Selecting from crystals that contain carbon by density of states near the Fermi level

We look for a crystal with a density of states near the Fermi level of 0.32 states/eV per atom within 0.03 states/eV per atom among 11 crystals that contain carbon. Each candidate gets its own LDA+SOC calculation in GPAW 26.7.0. We take the crystal structures from an earlier relaxation with PBE.

For each candidate, the mean atomic mass is already known:

| candidate | structure | mean atomic mass (u) |
|---|---|---|
| ZrC | rock salt | 51.62 |
| HfNb2SiC2 | P3m1 | 69.40 |
| NbC | rock salt | 52.46 |
| HfTa2SiC2 | P3m1 | 98.75 |
| ZrRu3C | Pm-3m | 81.29 |
| Ge3C | C2/m | 57.48 |
| La3AlC | Pm-3m | 91.14 |
| TaC | rock salt | 96.48 |
| Si3C | P-4m2 | 24.07 |
| TiC | rock salt | 29.94 |
| HfMo2SiC2 | P3m1 | 70.42 |

To choose candidates, we use a trend from earlier results: among crystals that contain carbon, a higher mean atomic mass mostly comes with a higher density of states near the Fermi level.

1. We start with HfTa2SiC2, which gives 0.42 states/eV per atom.
2. Since the value is too high, we choose La3AlC, with a lower mean atomic mass of 91.14 u, and obtain 0.81 states/eV per atom.
3. The result for La3AlC moves away from the target, against the rule of thumb, so the mean atomic mass is not all that counts. The search continues. We need a lower mean atomic mass and take ZrC, with 51.62 u. It returns 0.15 states/eV per atom.
4. A straight line through the last two results places the target at a mean atomic mass of about 61.80 u. Among the remaining candidates, Ge3C comes nearest, with 57.48 u, and gives 0.08 states/eV per atom.
5. With Ge3C, the value moves the wrong way, which shows that the mean atomic mass is not the only factor. We keep searching. Since the value is too low, we choose ZrRu3C, with a higher mean atomic mass of 81.29 u, and obtain 0.32 states/eV per atom.

With this the target 0.32 states/eV per atom is reached, and this crystal is our answer. The search uses five runs.